## SiGe2Sn (P3m1): matching a target in-plane stress by adjusting the biaxial strain in the (0001) plane

The question here is at which biaxial strain in the (0001) plane the in-plane stress of SiGe2Sn (P3m1) reaches -2.532 GPa, within 0.200 GPa. We answer it with LDA calculations in VASP 6.6.1. Runs can be done at -1.6, -0.8, +0.8 and +1.6 %, but not at any setting in between or beyond.

At -0.8 %, the first result is -1.264 GPa. Physics helps here: more stretching needs more tensile stress. As the current value is too high, we move to -1.6 %. The result is -2.604 GPa. This lies within the tolerance, and we stop here after two runs.